Which of 12 films with (10-10) faces that contain oxygen has a band gap of 0.98 eV, to within 0.20 eV, is determined by calculating one candidate after another with r2SCAN in the unnamed code.

The candidates are listed below together with their mean nearest-neighbour distance, taken from earlier calculations.

| candidate | crystal structure | film | mean nearest-neighbour distance (Å) |
|---|---|---|---|
| MgZnO2(10-10) | R-3m | 3.5 Å | 1.9717 |
| AlInO3(10-10) | P6_3/mmc | 11.3 Å | 1.9079 |
| SrNiO3(10-10) | P6_3mc | 18.5 Å | 2.0095 |
| Y2CO(10-10) | R-3m | 5.0 Å | 2.2299 |
| SiO2(10-10) | P3_121 | 5.7 Å | 1.5791 |
| AlCuO2(10-10) | P6_3/mmc | 12.3 Å | 1.8547 |
| Mg2Zn3CdO6(10-10) | P31m | 14.9 Å | 1.9552 |
| GaCuO2(10-10) | R-3m | 6.9 Å | 1.8422 |
| CdO(10-10) | wurtzite | 6.3 Å | 2.1046 |
| Cr2CuAg3O4(10-10) | – | 10 Å, Cu at the surface | 2.0127 |
| Mg3Zn2CdO6(10-10) | P31m | 14.9 Å | 1.9593 |
| HfSiO4(10-10) | P6_3mc | 5.1 Å | 1.6853 |

Earlier results for films with (10-10) faces that contain oxygen show that those with a larger mean nearest-neighbour distance mostly have a smaller band gap. This was used to guide the choice of candidates.

The calculation for AlInO3(10-10), chosen as the first candidate, gives 1.90 eV.

As the value exceeds the target, a candidate with a larger mean nearest-neighbour distance is chosen, namely SrNiO3(10-10) (2.0095 Å), which yields 1.64 eV.

Since the value is too high, the search moves to a larger mean nearest-neighbour distance. For CdO(10-10), with 2.1046 Å, 0.91 eV is obtained.

This is within the tolerance of the target, 0.98 eV, and this crystal is therefore identified as the one sought. The search ended after three runs.